This section determines the biaxial strain in the (001) plane at which the minimum direct gap of K3Sb (Fm-3m) reaches 1.232 eV, within 0.008 eV. The question is answered by calculations with r2SCAN in VASP 6.6.1. Only the settings 0, +1.2, +2.4 and +3.6 % are accessible to calculation.

The search begins at 0 %, where the result is 1.329 eV. Because the initial run employed an extreme setting and its result exceeded the target, the search can continue in one direction only. The setting +2.4 % is taken next and yields 1.226 eV. This agrees with the target within the tolerance, so no further calculation is required.